This section describes a search among 12 crystals of space group I4/mmm for a maximum zone-centre phonon frequency without LO shift of 225 cm⁻¹ (tolerance 20 cm⁻¹). Candidates were calculated sequentially with r2SCAN in VASP 6.6.1.

For reference, the values of mean nearest-neighbour distance obtained in earlier calculations are summarised below for all candidates.

| candidate | mean nearest-neighbour distance (Å) |
|---|---|
| Ti2N2O | 1.89 |
| Hf2Cu | 2.83 |
| AlTc2 | 2.61 |
| BaCu2S2 | 2.57 |
| ThTc2Si2 | 2.58 |
| Ca4Sb2O | 2.69 |
| ThRu2Ge2 | 2.61 |
| AlPt2 | 2.59 |
| Ag3Sn | 2.98 |
| MgAu2 | 2.82 |
| Th2SbN2 | 2.60 |
| SrO2 | 1.87 |

Earlier results for crystals of space group I4/mmm show that those with a larger mean nearest-neighbour distance mostly have a lower maximum zone-centre phonon frequency without LO shift, and this trend was used to guide the choice of candidates.

We began with AlPt2, obtaining a maximum zone-centre phonon frequency without LO shift of 353 cm⁻¹. As the result exceeds the target, we turned to MgAu2, whose mean nearest-neighbour distance is larger (2.82 Å). The calculated value is 221 cm⁻¹. This crystal is therefore the one sought, and the search ends here.